# Tuning the minimum direct gap of Se (P3_221) by biaxial strain in the (11-20) plane

We search for the biaxial strain in the (11-20) plane that brings the minimum direct gap of Se (P3_221) to 0.553 eV, with a tolerance of 0.010 eV. Each run uses PBE+D3(BJ) in GPAW 26.7.0. The calculations can be set up for the following settings and no others: -2, -1, 0, +1 and +2 %.

The first run, at 0 %, gives 0.476 eV. The result falls short of the target. A second run at −1 % is needed to see the trend, and it yields 0.524 eV. A straight line through the last two runs reaches the target at about −1.6 %. The nearest available setting is −2 %, which gives 0.578 eV. Between the neighbouring settings −2 % and −1 % the result passes the target of 0.553 eV, yet neither falls within the tolerance. The closer one is −2 %, at 0.578 eV. By linear interpolation the target would be reached at about −1.5 %.